## Share of Ga replaced by Al needed for a given band gap in Ga2BP3 (Pm)

For Ga2BP3 (Pm), the aim is to locate the share of Ga replaced by Al at which the band gap equals 0.997 eV within 0.006 eV. The runs below were done with RPBE in SIESTA 5.4.2. Before these calculations, each structure was relaxed with PBE. For this question the available runs cover 0, 25, 50, 75 and 100 % only.

The first run, at 25 %, gives 0.934 eV. This is too low, and since a single run does not show which way to go, a second one is made at 75 %, giving 0.983 eV. A linear estimate from the last two results puts the target near 89 %, so the next run is at 100 %, the closest setting available, and gives 0.997 eV. This meets the target of 0.997 eV within the tolerance, and the search is complete.